# Selection of crystals of space group C2/m with a given minimum direct gap

We search 15 crystals of space group C2/m for a minimum direct gap of 3.35 eV, within 0.10 eV, calculating one candidate at a time with r2SCAN in GPAW. The crystal structures were relaxed beforehand with PBE+D3(BJ).

The following table lists the mean atomic mass of each candidate, which is already available.

| candidate | mean atomic mass (u) |
|---|---|
| InAuBr4 | 105 |
| GeSnSe4 | 85 |
| PtSnS4 | 74 |
| ZnCdCl4 | 53 |
| ScAuBr4 | 94 |
| As2Se3 | 77 |
| InTe | 121 |
| GaAuBr4 | 98 |
| LiBiBr4 | 89 |
| Li2P3 | 21 |
| HfSeS | 97 |
| Nb2O5 | 38 |
| NbS2Cl2 | 46 |
| SnSeS | 77 |
| HfSnSe4 | 102 |

Earlier results for crystals of space group C2/m show that those with a higher mean atomic mass mostly have a smaller minimum direct gap. This trend guides the choice of candidates.

For the first candidate, LiBiBr4, the minimum direct gap comes out as 2.94 eV.

This lies below the target. With its lower mean atomic mass of 77 u, As2Se3 is calculated next and gives 0.82 eV.

As2Se3 does not follow the expected trend: its result moved away from the target. Other factors besides the mean atomic mass matter, and further candidates are calculated. Being below the target, this calls for a lower mean atomic mass. Nb2O5, at 38 u, gives 3.29 eV.

The crystal matches the target value 3.35 eV within the tolerance, which ends the search.